Crystals that contain gallium: selection by band gap

This report covers a search among 15 crystals that contain gallium for a band gap of 0.418 eV within 0.090 eV. Each candidate is calculated separately with rev-vdW-DF2 in CP2K. The mean atomic mass is already known for all candidates and is listed as follows.

| candidate | mean atomic mass (u) |
|---|---|
| Li2GaRh (F-43m) | 46.63 |
| GaAg2 (P-62m) | 95.15 |
| AlGa3As2P2 (Pm) | 55.99 |
| AlGa2InAs2P2 (Pm) | 61.63 |
| Al3GaSb4 (Amm2) | 79.71 |
| Ca2GaPb (Amm2) | 89.27 |
| LiGaS2 (I-42d) | 35.20 |
| Al2GaInN4 (P-42m) | 36.82 |
| Ga3SbAs2 (Imm2) | 80.13 |
| Al2GaN3 (I4/mmm) | 27.62 |
| GaIn2Sb3 (Imm2) | 110.77 |
| GaIn2 (P-62m) | 99.79 |
| Ga2In2Sb3As (R3m) | 101.16 |
| Nb3AlGa2N8 (Pm) | 39.80 |
| GaInN2 (Pmmn) | 53.14 |

The choice of candidates follows a trend seen earlier for crystals that contain gallium. Where the mean atomic mass is higher, the band gap is mostly smaller.

First candidate: AlGa3As2P2. Calculated band gap: 0.819 eV. Too high. Moving to a higher mean atomic mass, AlGa2InAs2P2 (61.63 u) is calculated and yields 0.443 eV. That matches the target of 0.418 eV, so this crystal is the one sought. The search is complete after two runs.